For AlAs (zinc blende), which biaxial strain in the (001) plane brings the band gap to 1.11 eV, within 0.01 eV? We calculate it with PBEsol, using VASP 6.6.1. Only 0, +0.75, +1.5 and +2.25 % are possible settings for a run here.

The first calculation is at 0 %, and it gives 1.34 eV. The first run used an end of the available range and gave a value above the target. Only settings on one side remain, so +0.75 % is run next. It gives 1.26 eV. Drawing a line through the last two points puts the target near +2.16 %. We take +2.25 %, the closest option, and get 1.10 eV. The result matches 1.11 eV within the tolerance, which ends the search after three runs.